# Control of minimum direct gap in Al2Ga2AsP3 (Amm2) by shear strain between [001] and [010]

The aim is to find the shear strain between [001] and [010] that brings the minimum direct gap of Al2Ga2AsP3 (Amm2) to 1.302 eV with a tolerance of 0.004 eV. Calculations are carried out at the PBEsol level in Quantum ESPRESSO. No settings other than 0, +1.8, +3.6 and +5.4 % were included in the calculations.

A first run is performed at +5.4 % and gives 1.095 eV.

With the extreme setting yielding an insufficient value in the first run, the remaining candidates all lie on a single side. The subsequent calculation at +1.8 % returns 1.304 eV. The result agrees with 1.302 eV to within the tolerance, so the search ends here, after two runs in total.